Finding the thickness of a film with (010) faces that gives FeNi (Cmmm) a target mean nearest-neighbour distance

This search asks at which thickness of a film with (010) faces the mean nearest-neighbour distance of FeNi (Cmmm) reaches 2.4840 Å, within 0.0004 Å. PBE calculations in the unnamed code answer it. A run is possible at 5.4, 10.8, 16.1 and 21.5 Å, and at no setting in between or beyond.

Starting at 16.1 Å, the calculation gives 2.4920 Å.
Too high, but one run leaves the direction unknown. We therefore run at 10.8 Å, which yields 2.4851 Å.
The result approaches the target but stops short, so we push on to 5.4 Å and get 2.4842 Å.
This value falls within the tolerance of the target, so the search ends here after three runs.